**Worked exercise: finding the share of Ga replaced by In that gives Ga6Sb5As (Cm) a chosen lattice parameter a**

The lattice parameter a of Ga6Sb5As (Cm) depends on the share of Ga replaced by In. We look for the share of Ga replaced by In at which it equals 18.8760 Å, within 0.0600 Å. All runs use PET-OMat-S in UPET 0.3.1. The allowed settings are 0, 16.7, 50, 83.3 and 100 %, and no others.

The first run is at 83.3 %. It gives 19.9627 Å. We are above the target. To find the direction, we make a second run at 16.7 %. It yields 19.1244 Å. That step was in the right direction, but too short. The next run is at 0 %. It yields 18.8982 Å. The result agrees with the target 18.8760 Å within the tolerance. We stop after three runs.

The next table summarizes the runs described so far. They are listed in the order in which they were carried out.

| share replaced (%) | a (Å) |
|---|---|
| 83.3 | 19.9627 |
| 16.7 | 19.1244 |
| 0 | 18.8982 |